# Dependence of the lattice parameter c of NaLi2TiCuSe4 (P-42m) on the pressure and search for a target value

For NaLi2TiCuSe4 (P-42m), the pressure is sought at which a lattice parameter c of 5.6875 Å is obtained, with a tolerance of 0.0090 Å. All runs were carried out with PBE in GPAW 26.7.0. Runs are possible at 0, 1, 2 and 4 GPa only, and no other settings were considered.

At 0 GPa, a value of 5.7446 Å is obtained. Because pressure usually shortens the lattice parameters, and the current value is too high, the search was moved to 1 GPa. There, 5.6913 Å was obtained. This is within the tolerance of the target, 5.6875 Å, and the search was ended after two runs.